I ran LDA in VASP 6.6.1 to find the strain along [0001] under uniaxial stress at which Ga3InSe3S (P3m1) reaches a minimum direct gap of 0.85 eV. The tolerance was 0.01 eV. I can only run it at 0, +0.5, +1 and +1.5 %.

Starting at 0 %, I got 0.77 eV.

My first run sat at the very end of the available settings. Its value came out too low. So the search can only move in one direction. I ran +1 % next. The result is 0.84 eV. That is within the tolerance, so the search stops here.